### Minimum direct gap among films with (110) faces

The candidates are 9 films with (110) faces. The goal is a minimum direct gap of 4.74 eV, within 0.06 eV. We calculate the minimum direct gap of one candidate after another, with r2SCAN in VASP.

The mean nearest-neighbour distance of every candidate is known from earlier calculations. Here they are.

| candidate | crystal structure | film | mean nearest-neighbour distance (Å) |
|---|---|---|---|
| ZrSiO4(110) | I4_1/amd | 7.0 Å | 1.72 |
| InSb(110) | zinc blende | 11.7 Å | 2.83 |
| CuBr(110) | zinc blende | 10.1 Å | 2.40 |
| LiGaSe2(110) | I-42d | 6.2 Å | 2.38 |
| CuSi2N3(110) | Cmc2_1 | 14.2 Å | 1.74 |
| AlCuS2(110) | I-42d | 5.6 Å | 2.21 |
| Ga2InP3(110) | Cmc2_1 | 11.6 Å | 2.37 |
| SnS2(110) | I-42d | 13.6 Å | 2.37 |
| SrMgSe2(110) | P4/mmm | 5.9 Å | 2.77 |

We choose by mean nearest-neighbour distance. For films with (110) faces, a larger mean nearest-neighbour distance has mostly gone with a smaller minimum direct gap.

1. Start with InSb(110). The result is 0.88 eV.
2. The result is below the target. We pick a crystal with a smaller mean nearest-neighbour distance. This is ZrSiO4(110), at 1.72 Å. It gives 4.74 eV.

This crystal matches the target. The search ends.